The biaxial strain in the (0001) plane at which the minimum direct gap of HfNCl (R-3m) reaches 2.42 eV, within 0.01 eV, was determined from LDA calculations performed with FLEUR. The structures used here were obtained from a preceding relaxation with PBE+D3(BJ). Only the settings 0, +0.5, +1 and +1.5 % could be sampled in the calculations.

A first run at +0.5 % gave 2.37 eV. A second run at +1 % was made to determine the direction, since the first value was too low. It yielded 2.33 eV. From a straight line through the two most recent points, the target is expected at about -0.12 %. The run at 0 %, the nearest available setting, yielded 2.42 eV. With this value, the target is reproduced within the tolerance, and the search was terminated.